We determine the biaxial strain in the (001) plane at which Ni2Pd2Si3Ge (Pm) has a mean nearest-neighbour distance of 2.3481 Å. The tolerance is 0.0005 Å. Calculations use PBEsol as implemented in VASP. Calculations are available only at -1, -0.5, 0, +0.5 and +1 %.

At 0 %, the first calculation yields 2.3453 Å.

The result to date is too low. The next step follows from the fact that stretching a crystal usually moves its atoms apart. Setting +0.5 % gives 2.3481 Å.

The target, 2.3481 Å, is thus met within the tolerance. In total the search took two runs.